Among 16 crystals of space group P4/mmm, the aim is one with a maximum zone-centre phonon frequency without LO shift of 752.2 cm⁻¹, within 20.0 cm⁻¹. Candidates are calculated one after another with PET-OMat-S in UPET. Each candidate's mean atomic mass is known beforehand and listed here.

| candidate | mean atomic mass (u) |
|---|---|
| Sr2CrCuO4 | 44.3 |
| Ba6SbPN2 | 100.5 |
| Mn4Fe5Pt | 69.4 |
| Sr2MnPtO6 | 52.1 |
| Ba2NbAlSe6 | 86.8 |
| TiAl5WMo | 57.8 |
| TiMoCN | 42.5 |
| FeCo2Cu | 59.3 |
| Nb2MnFe | 74.1 |
| La3ScAl2O9 | 44.0 |
| GeSnTeS | 87.8 |
| Ba2ScTaO6 | 59.7 |
| ZnAgPt2 | 140.9 |
| Ca2TiCoO6 | 28.3 |
| Cs2SnPbCl6 | 80.4 |
| CoPdSi4 | 46.3 |

Earlier results for crystals of space group P4/mmm show that those with a higher mean atomic mass mostly have a lower maximum zone-centre phonon frequency without LO shift. I used this to choose the candidates.

First candidate: Ba6SbPN2, giving 351.9 cm⁻¹.

That is too low, so the next candidate has a lower mean atomic mass: CoPdSi4, at 46.3 u. It gives 365.0 cm⁻¹.

Below the target. Ca2TiCoO6 has a lower mean atomic mass, 28.3 u, and gives 759.5 cm⁻¹.

That meets the target of 752.2 cm⁻¹, and the search stops after three runs.